Candidate crystals of space group P-6m2 for a prescribed density

We seek a crystal with a density of 7.9 g/cm³, within 0.2 g/cm³, among 10 crystals of space group P-6m2. Each candidate is calculated in turn with MACE-MPA-0, using MACE.

The following table gives the known mean atomic mass of each candidate.

| candidate | mean atomic mass (u) |
|---|---|
| Co2NiRu | 69.4 |
| Pd4Bi3Sb | 146.8 |
| Zr5Hf3N8 | 69.0 |
| GaSb2P3 | 67.7 |
| VMo2N3 | 47.5 |
| Al3Cu | 36.1 |
| InAg6Sn | 110.1 |
| Lu2ScGaO6 | 56.1 |
| AlGaMo4C2 | 63.1 |
| Co2GeP | 55.4 |

Earlier results for crystals of space group P-6m2 show that a higher mean atomic mass mostly goes with a higher density. This trend guides the choice of candidates.

The search starts with Lu2ScGaO6, which gives 7.3 g/cm³. Too low a value calls for a higher mean atomic mass. The candidate AlGaMo4C2, with 63.1 u, is calculated next and gives 7.9 g/cm³. With this result the sought crystal is found. The search is complete.